At which strain along [110] under uniaxial stress does the mean nearest-neighbour distance of Ga5CuSe8 (P-42m) reach 2.3870 Å, within 0.0005 Å? Calculations with LDA in CP2K answer this. Calculations can be done at -3.6, -2.4, -1.2 and 0 % and at no other setting.

A first calculation at 0 % yields 2.3928 Å. It is known that stretching a crystal usually moves its atoms apart. With the current value too high, the search continues at −1.2 %, which yields 2.3902 Å. By a linear estimate from the last two runs, the target lies at about −2.7 %. The next run is at −2.4 %, the nearest available setting, and gives 2.3868 Å. The result lies close enough to 2.3870 Å, so the search stops after three runs.

The following table gives each of these runs in order of execution.

| strain (%) | mean nearest-neighbour distance (Å) |
|---|---|
| 0 | 2.3928 |
| −1.2 | 2.3902 |
| −2.4 | 2.3868 |